Calculations with PBEsol in VASP are used to track down the strain along [001] under uniaxial stress at which the uniaxial stress of BaYMn2O5 (P4/mmm) comes to 2.46 GPa, allowing a margin of 0.20 GPa. Runs are available at -2.4, -1.2, +1.2 and +2.4 % and at no other settings.

To begin with, a run at +1.2 % gives 1.31 GPa. It is known that more stretching needs more tensile stress. Since the value found so far is too low, the search shifts accordingly to +2.4 %, where the result is 2.55 GPa.

With that, the target of 2.46 GPa is met within the tolerance, and two runs turned out to be enough. Judging by interpolation between the runs, exactly 2.46 GPa lies at around +2.31 %.